## Searching among crystals of two elements for a chosen minimum direct gap

The task is to find which of 9 crystals of two elements has a minimum direct gap of 3.71 eV, give or take 0.20 eV. Each candidate is calculated in turn with PBE, using CP2K. Before these calculations, each structure was relaxed with another method, r2SCAN.

We already know the mean atomic mass of all candidates. The table lists it.

```
candidate  structure  mean atomic mass (u)
Y2O3          P2_1/m                    45
SiGe           P-6m2                    50
Na3Sb       P6_3/mmc                    48
KI              Cmcm                    83
RuSi           P2_13                    65
SiO2          P6_222                    20
Si3Sn          P-4m2                    51
Al2O3         Pna2_1                    20
ZrO2        fluorite                    41
```

The choice of candidates is guided by what earlier results show for crystals of two elements: a higher mean atomic mass usually comes with a smaller minimum direct gap.

For RuSi, tried first, the minimum direct gap is 0.33 eV.

Too low, so we move to a lower mean atomic mass. The choice is ZrO2, whose mean atomic mass is 41 u, and its result is 3.87 eV.

The target of 3.71 eV has now been reached closely enough, and this crystal ends the search after two runs.